Target: a density of 5.19 g/cm³ for GaInSbP (P3m1), within 0.01 g/cm³. Setting to vary: biaxial strain in the (0001) plane. Each value is calculated with PET-MAD-S 1.6 in UPET 0.3.1. The available settings are -2, -1, 0, +1 and +2 %. No other values can be run.

The search begins at 0 %, where the value is 5.12 g/cm³. So far the value is too low. Physics helps here: stretching a crystal usually lowers its density. The next run therefore uses −2 % and gives 5.27 g/cm³. A straight line through the last two runs reaches the target at about −0.9 %. The nearest available setting is −1 %. It gives 5.19 g/cm³. The result lies within the tolerance, so the search is over.